## Finding the shear strain between [0001] and [1-100] for a set minimum optical phonon frequency in WS2 (P6_3/mmc)

The search varies the shear strain between [0001] and [1-100] until the minimum optical phonon frequency of WS2 (P6_3/mmc) matches 18.73 cm⁻¹ within 0.40 cm⁻¹, using optB88-vdW in CP2K 2026.2. Only the settings 0, +2.25, +4.5 and +6.75 % are available for this search.

At 0 %, the first calculation gives 26.55 cm⁻¹.

The first result, from a setting at the end of the range, lies above the target. The remaining settings all lie on one side, and the search picks +4.5 % from them. This run returns 18.79 cm⁻¹. This lies within the tolerance, so the search stops here.